Find the strain along a shortest lattice vector under uniaxial stress for which the film height of GeSnBi4Te8 (single layer) equals 10.98 Å, within 0.01 Å. The calculations use PET-OMAD-S and run in UPET. Calculations are available only at -1, 0, +1 and +2 %.

At 0 %, the first calculation gives 11.03 Å. Too high. With one point we cannot tell which way to move. So we try +2 %. The result is 10.94 Å.

A linear estimate from the last two runs gives about +1.1 %. The nearest available setting is +1 %. There we get 10.98 Å. That is within the tolerance, and no further run is needed.